Which of 10 crystals that contain tantalum has a density of states near the Fermi level of 0.30 states/eV per atom, within 0.04 states/eV per atom? The density of states near the Fermi level is calculated for one candidate at a time with PBE in GPAW.

Before the search begins, the mean nearest-neighbour distance of each candidate is taken from earlier calculations and listed in the table that follows.

| candidate | structure | mean nearest-neighbour distance (Å) |
|---|---|---|
| TaSnPbC | P3m1 | 2.339 |
| TaV2 | cubic Laves | 2.671 |
| TaNb2N3 | I4/mmm | 2.176 |
| Sc2TaSbN4 | P-6m2 | 2.250 |
| Ta2Nb | P-3m1 | 2.852 |
| Ta3GeSn2 | P3m1 | 2.725 |
| TiTaCoRu | P4mm | 2.648 |
| TiTaSi2C4 | P3m1 | 1.952 |
| TiTaW2 | Cmm2 | 2.744 |
| Ta3Si4Ge2 | C2 | 2.601 |

For crystals that contain tantalum, earlier results indicate that the density of states near the Fermi level is mostly higher where the mean nearest-neighbour distance is larger. The search uses this to decide which candidate to try.

1. Starting with TiTaCoRu, the calculated density of states near the Fermi level is 0.67 states/eV per atom.
2. The last result exceeds the target, so TaSnPbC is calculated next, with a smaller mean nearest-neighbour distance of 2.339 Å. It gives 0.63 states/eV per atom.
3. To bring the value down, the next candidate should have a smaller mean nearest-neighbour distance. The choice is TaNb2N3, at 2.176 Å, which gives 0.46 states/eV per atom.
4. From the last two points, a straight line predicts a mean nearest-neighbour distance of roughly 2.023 Å. The nearest remaining crystal is TiTaSi2C4, with 1.952 Å. It yields 0.28 states/eV per atom.

This time the calculation gives 0.28 states/eV per atom for TiTaSi2C4, which meets the target, so the search stops here.